Out of 13 crystals that contain scandium, the goal is one with a volume per atom of 11.8 Å³, within 0.8 Å³. Candidates are calculated one after another with PBE in VASP. Here are the candidates with their mean atomic mass, which is known beforehand.

```
candidate          structure  mean atomic mass (u)
ScIn3Rh                Pm-3m                    98
Sc3Ir              ReO3 type                    82
ScTi2O2                P-3m1                    35
Sc2GaSbAs2            P6/mmm                    72
ScBiTe3     cubic perovskite                   127
ScIn2Se2               P-6m2                    87
Sc4Te                  Im-3m                    61
ScH3Br2               P6/mmm                    35
Sc3GeBi6               Fm-3m                   146
ScBiTe3                 P4mm                   127
ScAs3             Cu3Au type                    67
ScIn4                    P-1                   101
Sc2GaBiO2              P-3m1                    67
```

A rule of thumb from earlier work on crystals that contain scandium: where the mean atomic mass is higher, the volume per atom is mostly larger. This guides the choice here.

First up is ScBiTe3 (P4mm), with a volume per atom of 34.6 Å³. We are above the target, so I chose ScTi2O2, which has a lower mean atomic mass (35 u). The calculation gives 12.0 Å³. So this crystal is the one, found after two runs.